**Which of the copper-doped crystals has the wanted substitution energy**

To find which of 9 copper-doped crystals comes within 0.100 eV of a substitution energy of -0.464 eV, I ran PBE in the unnamed code for one candidate at a time.

Earlier calculations already give the distance to the site's neighbours of every candidate. They are listed below.

```
candidate	crystal structure	defect	mean distance to neighbours (Å)
Pt	fcc	Cu-doped, cell of 27 atoms	2.7664
Al3Ir	P6_3/mmc	Cu-doped, cell of 48 atoms	2.7194
Mg2Zn5O7	R3m	Cu-doped, cell of 42 atoms	2.0110
Au	fcc	Cu-doped, cell of 27 atoms	2.8860
Mn3Ni3AsP2	P-6	Cu-doped, cell of 27 atoms	2.3446
RuSi	P2_13	Cu-doped, cell of 64 atoms	2.6908
MgZn5O6	Cm	Cu-doped, cell of 36 atoms	2.0123
MgZn3Hg2S6	Cm	Cu-doped, cell of 24 atoms	2.3059
GaNi	CsCl type	Cu-doped, cell of 32 atoms	2.5683
```

Earlier results for copper-doped crystals point to a rule that holds for most of them: a larger distance to the site's neighbours goes with a lower substitution energy. The candidates were picked on that basis.

First candidate: Cu-doped Mn3Ni3AsP2, giving 1.126 eV. The value is too high, so a larger distance to the site's neighbours is needed. Cu-doped Al3Ir, at 2.7194 Å, gives -0.408 eV. This is the crystal I was looking for, so the search ends here.